The question was at which biaxial strain in the (0001) plane the volume per atom of Al3Ni (R-3m) comes to 14.07 Å³, within 0.03 Å³. We answered it with PBEsol calculations in VASP. Calculations are available only at -1.5, -0.75, 0, +0.75 and +1.5 %.

At 0 %, the first calculation gave 14.20 Å³. So far the result is too high. It is known that stretching a crystal usually gives it more volume. The search therefore moves to -1.5 %. There the value is 13.92 Å³. A linear estimate from the last two runs places the target near -0.70 %. We used the nearest available setting, -0.75 %, and obtained 14.07 Å³. This meets the tolerance. In total, the search required three runs.